**Finding a given net spin moment per atom within crystals that contain iron**

This search looks for a net spin moment per atom of 0.52 μB, within 0.06 μB, among 12 crystals that contain iron, calculating one candidate at a time with WC in FLEUR. The crystal structures were relaxed beforehand with r2SCAN. For each candidate, the density of states near the Fermi level from earlier calculations is as follows:

```
candidate  structure  DOS within 0.2 eV of the Fermi level (states/eV per atom)
Fe3Ge       P6_3/mmc                                                        0.6
Fe3Co2Ni      P4/mmm                                                        1.1
FeSn          P6/mmm                                                        0.8
Fe3Co2Pd       P-3m1                                                        1.1
AlInFe4B4       Cmmm                                                        0.5
Fe2Ni      CdI2 type                                                        1.0
InFe          P6/mmm                                                        0.7
FePt       CsCl type                                                        1.4
Fe2PtSi        F-43m                                                        0.7
Fe3Co2Ni       P-3m1                                                        1.2
KFe2As2       I4/mmm                                                        0.8
Fe3Ni3Pt2      P-4m2                                                        1.0
```

The choice draws on earlier results for crystals that contain iron: there, a higher density of states near the Fermi level usually comes with a larger net spin moment per atom. The first run, on Fe3Co2Pd, yields 2.05 μB. Above the target. Next is AlInFe4B4, whose density of states near the Fermi level is lower at 0.5 states/eV per atom, giving 0.52 μB. With this result, the crystal sought is found after two runs.